**Finding the pressure that gives CoAg (R-3m) a chosen volume per atom**

The aim is a volume per atom of 13.085 Å³ for CoAg (R-3m), within 0.030 Å³, and the setting to vary is the pressure. Each run is a PBEsol calculation in VASP 6.6.1. The runs I have available cover 0, 2, 4, 6 and 8 GPa and nothing in between.

I begin at 0 GPa, which gives 13.711 Å³.

Since the value is too high and pressure lowers the volume per atom, I shift to 4 GPa. The result there is 13.383 Å³.

A linear estimate based on the last two runs points to about 7.6 GPa. At 8 GPa, the nearest available setting, the result is 13.096 Å³.

That is within the tolerance, so I stop here.

Here I summarise all of the runs above, keeping the order in which I made them.

| pressure (GPa) | volume per atom (Å³) |
|---|---|
| 0 | 13.711 |
| 4 | 13.383 |
| 8 | 13.096 |